### Effect of biaxial strain in the (001) plane on the band gap of PbSe (rock salt), with a target value in view

I search for the biaxial strain in the (001) plane that brings the band gap of PbSe (rock salt) to 0.47 eV ± 0.01 eV, calculating with revTPSS in VASP. I can run calculations only at the following settings: -2, -1, 0, +1 and +2 %.

I start at 0 % and obtain 0.36 eV. This is too low. A single run does not tell me the direction, so I add a run at -1 % and get 0.29 eV. The linear estimate from the last two runs is about +1.6 %. I run the closest setting, +2 %, and get 0.47 eV. This result lies within the tolerance of the target, and I stop after three runs.